For WMoSe4 (P-3m1), I look for the strain along [11-20] under uniaxial stress at which the minimum direct gap comes to 1.959 eV, within 0.008 eV, using HSE06@PBE in GPAW. For the structures, I rely on relaxations done with PBE+D3(BJ) before the present calculations. The available runs cover -1.2, 0, +1.2 and +2.4 %, with nothing in between.

The first run, at -1.2 %, gives 2.013 eV.

The first run was made at an extreme of the available settings, and the value obtained was too high. Only the settings on one side therefore remain, and 0 % is taken next. It gives 1.956 eV.

This lies within the tolerance, so I stop the search.